The search concerns CaSe (rock salt): which share of Se replaced by O gives a density of 3.48 g/cm³, within 0.02 g/cm³? It is carried out with PBEsol in VASP. Runs can be performed at the following settings only: 0, 25, 50, 75 and 100 %.

A first run at 0 % gives 3.90 g/cm³. An extreme setting was used first and produced a result above the target. Only one side of the range is left to search. 25 % gave 3.73 g/cm³. The step went the right way and fell short, so 50 % is tried next. It gives 3.59 g/cm³. A straight line through the last two runs reaches the target at about 70 %. The nearest available setting, 75 %, gives 3.48 g/cm³. With this, the target of 3.48 g/cm³ is matched within the tolerance. The search ends here.

A summary of every run is given below, in the order of execution.

| share replaced (%) | density (g/cm³) |
|---|---|
| 0 | 3.90 |
| 25 | 3.73 |
| 50 | 3.59 |
| 75 | 3.48 |